**A search over crystals of space group P-4m2 for a set transverse speed of sound**

Which crystal has a transverse speed of sound of 1.561 km/s, within 0.070 km/s? There are 10 crystals of space group P-4m2 to choose from. We calculate the transverse speed of sound for one at a time, with PBEsol in VASP 6.6.1. The table lists the mean nearest-neighbour distance for each candidate. These values come from earlier calculations.

| candidate | mean nearest-neighbour distance (Å) |
|---|---|
| HfTiNi2Sn2 | 2.57 |
| TaW7 | 2.60 |
| Al2CS | 2.07 |
| In2BiSb | 2.85 |
| HfTaC2 | 2.10 |
| Al3InAs2N2 | 2.16 |
| AlIn3Sb4 | 2.77 |
| Sr2CdSe2F2 | 2.55 |
| Al3GaSb2As2 | 2.54 |
| CsKMgTe2 | 3.18 |

To choose, we look at earlier results for crystals of space group P-4m2. There, a lower transverse speed of sound mostly goes with a larger mean nearest-neighbour distance.

1. First we calculate TaW7. This gives 2.647 km/s.
2. This is too high. So we pick a crystal with a larger mean nearest-neighbour distance: In2BiSb, with 2.85 Å. It gives 1.589 km/s.

The search ends here, since this crystal is the one we looked for.